The aim here is to find which of 10 crystals that contain germanium has a formation energy of -0.5007 eV/atom within 0.0300 eV/atom, calculating the formation energy with PBEsol in VASP for one candidate at a time.

For each candidate, the volume per atom is already known from previous calculations and is shown below.

```
candidate       structure  volume per atom (Å³)
TiTaSi2Ge2           F222                14.846
ZrWGe2O8             Cmm2                10.840
TaNb3Zn2Ge4Sb2       I4mm                17.925
CaRh2Ge2           I4/mmm                17.558
Pd2SiGe              P2_1                14.918
Ge2SnPbSe4         P4/mmm                24.755
Ge2SeS3              R-3m                20.036
Ag2GeO3              Pmmn                13.475
GeBiSbSe4           I-4m2                26.047
TaSi4Ge5               Cm                22.143
```

The choice of candidates was guided by a trend seen earlier for crystals that contain germanium: where the volume per atom is larger, the formation energy is mostly higher as well. GeBiSbSe4 is taken first, and its formation energy comes to -0.2003 eV/atom. The value is too high, which points to a crystal with a smaller volume per atom, and Ge2SnPbSe4, whose volume per atom is 24.755 Å³, yields -0.3022 eV/atom. From a straight line through the last two results, the target should lie at a volume per atom of about 22.238 Å³. Among the remaining crystals, TaSi4Ge5, at 22.143 Å³, is closest and gives 0.3088 eV/atom. Against the expected trend, the result for TaSi4Ge5 lies further from the target, a sign that more than the volume per atom matters. The search proceeds. Since the result lies above the target, the next candidate has a smaller volume per atom. It is Pd2SiGe, at 14.918 Å³, and it gives -0.4334 eV/atom. The two most recent results, joined by a straight line, point to a volume per atom near 14.263 Å³, and TiTaSi2Ge2, with 14.846 Å³ the closest of those left, gives -0.5004 eV/atom. That matches -0.5007 eV/atom within the tolerance, so this crystal is the one being looked for.